This entry records the search for a crystal, among 16 crystals that contain tellurium, with a maximum atomic spin moment of 4.797 μB, within 0.200 μB. The maximum atomic spin moment is calculated with PBE in the unnamed code, one candidate at a time.

Earlier calculations provide the mean nearest-neighbour distance for every candidate, as given in the following table.

```
candidate	mean nearest-neighbour distance (Å)
Cr4AlCuTe8 (F-43m)	2.6635
GdTlTeSe (R3m)	3.0965
SmSbTe (P4/nmm)	3.1627
DyTlTeSe (R3m)	3.0801
ReTe2 (Pa-3)	2.7080
Sr2NiTeO6 (P4/mbm)	2.0800
Cr2NiTe4 (C2/m)	2.6915
Sr2NiTeO6 (I4/m)	2.0973
MnPtTe2 (P-3m1)	2.8318
FeCuTeO (P3m1)	2.1292
VTeO (Cmmm)	2.2066
MnTe (R-3m)	2.8897
ErTlTeSe (R3m)	3.0675
Sr2NiTeO6 (P4/mcc)	2.1103
CrNiTe2 (P-3m1)	2.7155
MoTe2 (Pa-3)	2.7927
```

Among crystals that contain tellurium, earlier results indicate that a larger mean nearest-neighbour distance mostly goes with a larger maximum atomic spin moment. The choice of candidates follows this trend.

Calculated first, GdTlTeSe gives a maximum atomic spin moment of 6.902 μB. That is too high, so the next candidate has a smaller mean nearest-neighbour distance: Cr4AlCuTe8, at 2.6635 Å. It gives 2.971 μB. From the last two results, a linear estimate suggests a mean nearest-neighbour distance of about 2.8646 Å. The nearest candidate still available is MnTe, with a mean nearest-neighbour distance of 2.8897 Å. It returns 4.166 μB. The straight line defined by the last two results meets the target at a mean nearest-neighbour distance of approximately 3.0091 Å. The next calculation is therefore for ErTlTeSe, whose mean nearest-neighbour distance of 3.0675 Å is the closest available, and it gives 2.611 μB. The calculation for ErTlTeSe does not follow the rule of thumb, as the result moves away from the target. Other factors besides the mean nearest-neighbour distance therefore play a part, and further candidates are examined. With the value too low, DyTlTeSe is chosen next for its larger mean nearest-neighbour distance of 3.0801 Å. The calculation returns 4.717 μB. This lies within the tolerance around the target of 4.797 μB, so this crystal is the one sought. The search required five runs.